**Setting the volume per atom of GaIn7Sb8 (P-4m2) by adjusting the strain along [110] under uniaxial stress**

We want the strain along [110] under uniaxial stress at which GaIn7Sb8 (P-4m2) has a volume per atom of 34.643 Å³, give or take 0.020 Å³, and find it with r2SCAN in VASP. We can run calculations at -1.6, -0.8, 0, +0.8 and +1.6 % and at no other settings.

At 0 %, the first value obtained is 34.453 Å³. As stretching a crystal usually gives it more volume, and the result so far is too low, +0.8 % is tried next. It yields 34.535 Å³.

A linear estimate from the last two runs gives about +1.85 %. The nearest setting we can use is +1.6 %, and it yields 34.638 Å³. That is close enough to the target of 34.643 Å³, and the search stops after three runs.